I searched for the biaxial strain in the (11-20) plane that gave Zn3BeS4 (P3m1) a density of 3.87 g/cm³ within 0.01 g/cm³, calculating each setting with r2SCAN in VASP. Only the settings -2, -1, 0, +1 and +2 % were available for runs, so I could not check anything in between.

The first run, at 0 %, gave 3.78 g/cm³. Since stretching a crystal usually lowers its density and the current value was too low, the next run went to -2 %. That run gave 3.87 g/cm³. The result was within the tolerance, which ended the search after two runs.